A band gap of 0.736 eV, to within 0.090 eV, is the aim of a search among 12 crystals of three elements. Candidates are calculated one at a time with rSCAN in GPAW. All calculations were performed on structures relaxed with r2SCAN.

Values of the mean atomic mass are known for all candidates and are summarised below.

```
candidate        mean atomic mass (u)
ScNbO4 (P-4m2)                  33.64
HfTaC2 (C2/m)                   95.87
Ga2AsP (Cm)                     61.34
NaAgSe (P4/nmm)                 69.94
LaYN2 (P4/mmm)                  63.96
In4AsP3 (P-43m)                 78.39
TaSbO5 (Cmcm)                   54.67
Y2WO6 (Cmce)                    50.85
BeSO4 (I-4)                     17.51
Ga2AsN (R3m)                    57.09
GaIn2P3 (Imm2)                  65.38
Al4SbAs3 (Pmm2)                 56.81
```

Among crystals of three elements, a smaller band gap is mostly seen where the mean atomic mass is higher, according to earlier results. This guides the selection.

As the first candidate, BeSO4 is calculated, and its band gap comes out as 7.865 eV.

Too high a value is obtained, so the search moves to a higher mean atomic mass. For In4AsP3, with 78.39 u, the result is 0.729 eV.

The target is met by this crystal, so no further candidates are examined.